We search 8 crystals of three elements for a maximum zone-centre phonon frequency without LO shift of 287 cm⁻¹, within 6 cm⁻¹, running PBE+SOC in the unnamed code for one candidate at a time. We start from the mean nearest-neighbour distance of each candidate, known from earlier calculations:

| candidate | structure | mean nearest-neighbour distance (Å) |
|---|---|---|
| NaCuTe | P4/nmm | 2.8769 |
| Cd2SeS | P3m1 | 2.5968 |
| NaAuTe | P4/nmm | 3.0174 |
| NaLiTe | P4/nmm | 2.9311 |
| CsNaTe | P4/nmm | 3.2365 |
| NaAgTe | P4/nmm | 3.0338 |
| Ca2SeS | P-6m2 | 2.8434 |
| Zn2SeS | P3m1 | 2.3901 |

Earlier results for crystals of three elements point to a trend. A larger mean nearest-neighbour distance mostly comes with a lower maximum zone-centre phonon frequency without LO shift, so we pick candidates accordingly.

We start with Cd2SeS. Its maximum zone-centre phonon frequency without LO shift comes out as 246 cm⁻¹. That's too low, so next is a crystal with a smaller mean nearest-neighbour distance: Zn2SeS, at 2.3901 Å. It gives 285 cm⁻¹. This is the crystal we were looking for, so the search ends here.